The task is to find, among 8 crystals of three elements, one with an effective electron mass of 1.01 mₑ, give or take 0.03 mₑ. Each candidate is calculated in turn with r2SCAN in the unnamed plane-wave code.

Earlier calculations already give the minimum direct gap of each candidate. The table below lists them.

| candidate | structure | minimum direct gap (eV) |
|---|---|---|
| ZnPbF4 | Cmc2_1 | 5.420 |
| AlBiO3 | P6_3/mmc | 2.016 |
| ZnSnO3 | R3c | 1.999 |
| LaScO3 | P3m1 | 4.170 |
| ZrTiO4 | Pmn2_1 | 3.881 |
| AlIn5N6 | P31m | 0.609 |
| YAlO3 | P6_3/mmc | 4.705 |
| ScInN2 | P4/nmm | 1.006 |

The choice of candidates draws on a trend seen in crystals of three elements. There, a larger minimum direct gap mostly goes with a larger effective electron mass. The first candidate is ScInN2. Its effective electron mass comes out at 0.35 mₑ. That is too low, so the next candidate should have a larger minimum direct gap. The choice is LaScO3, whose minimum direct gap is 4.170 eV. It gives 1.03 mₑ. That makes this crystal the answer. It took two runs to find it.